# Value of share of Zn replaced by Cd giving a required density for ZnO (zinc blende)

At which share of Zn replaced by Cd does the density of ZnO (zinc blende) reach 6.506 g/cm³, within 0.040 g/cm³? Calculations with AM05 in SIESTA answer this. The settings open to calculation are 0, 25, 50 and 75 %, and no others.

The first run, at 50 %, gives 6.318 g/cm³. Too low, with no direction known from one run. A second run at 75 % yields 6.500 g/cm³. This is within the tolerance. The search is complete after two runs.